### Screening sheets that contain nitrogen by density of states near the Fermi level

Here 12 sheets that contain nitrogen are searched for a density of states near the Fermi level of 0.561 states/eV per atom, within 0.010 states/eV per atom, with one candidate at a time calculated by PBE+D3(BJ) in VASP 6.6.1.

Listed below is the mean nearest-neighbour distance of each candidate, taken from earlier calculations.

| candidate | form | mean nearest-neighbour distance (Å) |
|---|---|---|
| VSbN2Cl2 | single layer | 2.2435 |
| ZrTiTe2N | 2 layers | 2.4765 |
| TaIN | single layer | 2.3621 |
| HfPbPN | 2 layers | 2.4319 |
| NbBrN | parallel, Br over N | 2.2790 |
| NbWI2N2 | 2 layers | 2.3094 |
| Y2BBr2N | single layer | 2.1924 |
| InPN2 | 2 layers | 1.8095 |
| Bi3N4 | turned 180°, N over Bi | 2.3190 |
| NbIN | single layer | 2.3514 |
| NiBBiN | 2 layers | 1.8858 |
| NbWN2Cl2 | 2 layers | 2.1844 |

Earlier results for sheets that contain nitrogen show that those with a larger mean nearest-neighbour distance mostly have a higher density of states near the Fermi level, which guides the choice among these candidates.

1. First comes VSbN2Cl2, with a density of states near the Fermi level of 0.409 states/eV per atom.
2. Next, because the value is too low, comes TaIN, whose mean nearest-neighbour distance of 2.3621 Å is larger. Its result is 0.579 states/eV per atom.
3. Linear estimation from the last two results suggests a mean nearest-neighbour distance of about 2.3495 Å. Nearest among those left is NbIN, with 2.3514 Å, which gives 0.572 states/eV per atom.
4. That is too high, so a crystal with a smaller mean nearest-neighbour distance comes next: NbWI2N2, whose mean nearest-neighbour distance is 2.3094 Å. It gives 0.402 states/eV per atom.
5. By a linear estimate from the last two results, the target corresponds to a mean nearest-neighbour distance of about 2.3487 Å. The closest remaining candidate, Bi3N4 at 2.3190 Å, gives 0.568 states/eV per atom.

Since this is within the tolerance of the target value, this crystal is the one that was looked for, found after five runs.